### Which of the crystals that contain mercury reaches a target transverse speed of sound

We search among 12 crystals that contain mercury for one with a transverse speed of sound of 1.574 km/s within 0.020 km/s, computing one candidate at a time with PBEsol in VASP. Before the search starts, we list the mean nearest-neighbour distance of each candidate from earlier calculations.

```
candidate,structure,mean nearest-neighbour distance (Å)
CdHg2Te2S,P3m1,2.674
Hg4Se3S,P3m1,2.618
Cd4HgSe4S,R3m,2.606
ZnHg3S4,P-43m,2.416
Hg4TeSe2S,P-42m,2.629
Cd2HgSe2S,I-4m2,2.591
TaHg3,Cu3Au type,3.017
Hg4Te3S,P-43m,2.680
Na2HgO2,I4/mmm,2.127
Mg2Hg2SeS3,Fmm2,2.488
Hg2TeS,R3m,2.615
NaHg2,P6/mmm,3.001
```

Among crystals that contain mercury, a larger mean nearest-neighbour distance has mostly gone together with a lower transverse speed of sound in earlier results, and the search makes use of this.

Candidate one is Hg4TeSe2S, which yields 1.282 km/s. Too low. Next comes ZnHg3S4, with a smaller mean nearest-neighbour distance of 2.416 Å. We obtain 1.656 km/s. From a linear estimate through the last two points, the target lies at a mean nearest-neighbour distance of about 2.463 Å. Mg2Hg2SeS3, at 2.488 Å, comes closest and returns 1.750 km/s. The result for Mg2Hg2SeS3 moves away from the target, against the rule of thumb. The mean nearest-neighbour distance is not all that counts. We continue the search. Since the result is too high, we go to a larger mean nearest-neighbour distance: Hg4Se3S, at 2.618 Å, gives 1.339 km/s. The last two results define a line that meets the target at a mean nearest-neighbour distance of roughly 2.544 Å. We choose Cd2HgSe2S, with 2.591 Å, and get 1.568 km/s. That is within the tolerance, so the search has found its crystal.